At which share of Al replaced by In does the shear modulus of Al2GaAsP2 (Cm) come to 37.08 GPa? The tolerance is 0.50 GPa. To answer this, I ran PBEsol calculations in the unnamed plane-wave code. We were limited to runs at 0, 25, 50, 75 and 100 %.

The first calculation is at 25 %. The result is 42.36 GPa.

The result is above the target. With only one run, the direction is not yet known. A second run at 0 % gives 45.38 GPa.

A straight line through the last two runs reaches the target at about 69 %. The nearest available setting is 75 %. It gives 37.01 GPa.

The target is met at 75 %. The value there is 37.01 GPa. The whole search used three runs.

All runs are collected in the following table. They appear in the order in which they were done.

```
share replaced (%)  shear modulus (GPa)
25                                42.36
0                                 45.38
75                                37.01
```